## Screening crystals of space group P6_3mc for a target shear modulus

We look among 8 crystals of space group P6_3mc for one with a shear modulus of 107.1 GPa, within 3.0 GPa. The candidates are calculated one after the other with PET-OMat-S, using UPET 0.3.1. Each candidate's volume per atom, known from earlier work of this kind, is given in the table that follows.

| candidate | volume per atom (Å³) |
|---|---|
| SiC | 10.5 |
| TiRuWC | 12.9 |
| Zn2CdSe3 | 25.7 |
| Ga2InSb3 | 32.2 |
| RuBC | 8.5 |
| ScTaFe4 | 13.6 |
| Ga2InAs3 | 25.8 |
| Ga2InP3 | 22.7 |

The choice is guided by earlier results for crystals of space group P6_3mc, in which those with a larger volume per atom mostly have a lower shear modulus.

1. First, Zn2CdSe3 is calculated, giving 21.6 GPa.
2. That is too low, so the next candidate is a crystal with a smaller volume per atom: TiRuWC, whose volume per atom is 12.9 Å³. It gives 105.1 GPa.

Since this agrees with 107.1 GPa, the crystal sought has been found, after two runs.